Target static permittivity in crystals of space group P4/mmm

The aim is to find which of 10 crystals of space group P4/mmm has a static permittivity of 12, within 1. The static permittivity is calculated for one candidate at a time with PBE in Quantum ESPRESSO. Earlier calculations provide the minimum direct gap of all candidates. They are collected in the table below.

```
candidate   minimum direct gap (eV)
SrCaF4                          6.8
ScHF2                           3.1
Ba3ZrSn2O9                      1.5
LuBi2ClO4                       1.7
Mg3ZnO4                         3.3
MgZnO2                          2.7
Li5CuSO2                        2.4
YBi2ClO4                        1.7
RbKCl2                          4.9
LiMg6GaO8                       2.9
```

The candidates are crystals of space group P4/mmm. For such crystals of space group P4/mmm, earlier results link a larger minimum direct gap with a lower static permittivity in most cases. The choice relies on this link. The first candidate is ScHF2, with a static permittivity of 9. The result is too low, so the next candidate has a smaller minimum direct gap: MgZnO2, at 2.7 eV. It gives 18. Fitting a straight line to the last two points gives a target minimum direct gap near 3.0 eV. LiMg6GaO8, with 2.9 eV, is the nearest candidate left and gives 17. The search ends without a match. Judging from the results so far and the rule guiding the search, the wanted crystal should have a minimum direct gap between 2.9 eV and 3.1 eV, but none of the remaining candidates falls in that range. The closest result was that of ScHF2, at 9.